Of 8 crystals of the CdI2 type, one is sought whose net spin moment per atom is 0.55 μB, within 0.06 μB. Runs use PBEsol in Quantum ESPRESSO, one candidate after another.

The table lists the volume per atom for each candidate, taken from earlier calculations.

```json
[
  {"candidate": "Fe2Ni", "volume per atom (Å³)": 11.001},
  {"candidate": "FeCo2", "volume per atom (Å³)": 10.680},
  {"candidate": "Al2Co", "volume per atom (Å³)": 13.273},
  {"candidate": "Co2Cu", "volume per atom (Å³)": 10.702},
  {"candidate": "Ni2Pd", "volume per atom (Å³)": 12.020},
  {"candidate": "NiPt2", "volume per atom (Å³)": 13.694},
  {"candidate": "Ni2Pt", "volume per atom (Å³)": 12.257},
  {"candidate": "Co2Ni", "volume per atom (Å³)": 10.360}
]
```

Among crystals of the CdI2 type, a larger volume per atom has mostly gone with a smaller net spin moment per atom in earlier results. The search uses this as a guide, within crystals of the CdI2 type.

The first candidate is Al2Co, with a net spin moment per atom of 0.14 μB. Too low. The next candidate should have a smaller volume per atom, so Ni2Pt (12.257 Å³) is tried. It gives 0.54 μB. This crystal is the one sought. The search is complete after two runs.